The share of Mo replaced by Ta that gives WMo4 (C2/m) a chosen lattice parameter b

The lattice parameter b of WMo4 (C2/m) should come to 4.4697 Å, within 0.0009 Å. The share of Mo replaced by Ta that achieves this is sought with EAM in LAMMPS 22 Jul 2025. At 0, 3.57, 6.25 and 12.5 % a run is possible, and at no other setting.

Run one: 12.5 %, giving 4.4819 Å. Already at an end of the range, the first run gave a value that is too high. That leaves settings on one side only. Next is 3.57 %, which gives 4.4693 Å.

Here the search ends, since the result is within the tolerance. Between the runs, exactly 4.4697 Å would fall near 3.85 %.